### Searching crystals of two elements for a wanted elastic constant C44

I want to find which of 13 crystals of two elements has an elastic constant C44 of 110.1 GPa, within 4.0 GPa. I calculate the elastic constant C44 for one candidate at a time with BLYP in VASP. From earlier calculations I already have the volume per atom of each candidate:

\begin{tabular}{lrr}
\hline
candidate & structure & volume per atom (Å³) \\
\hline
YB6 & Pm-3m & 10.00 \\
InP & wurtzite & 28.02 \\
GaP & wurtzite & 21.98 \\
TiAl & P4/mmm & 16.70 \\
AlSb & wurtzite & 31.74 \\
WB2 & P6/mmm & 9.23 \\
LuB6 & Pm-3m & 9.87 \\
AlP & wurtzite & 21.54 \\
LaB6 & Pm-3m & 10.48 \\
YSe & rock salt & 25.33 \\
MoB2 & P6/mmm & 9.14 \\
NbAl & P4/mmm & 17.44 \\
BP & wurtzite & 12.12 \\
\hline
\end{tabular}

Previous results for crystals of two elements link a larger volume per atom with a lower elastic constant C44 in most cases, and I choose the next candidate with that in mind. For AlP, the first candidate, the result is 40.8 GPa. To bring the value up I chose WB2, whose volume per atom of 9.23 Å³ is smaller. Its result is 89.3 GPa. That is too low, so next is a crystal with a smaller volume per atom: MoB2, at 9.14 Å³. It gives 111.4 GPa. Good enough: this crystal meets the target, and it took three runs.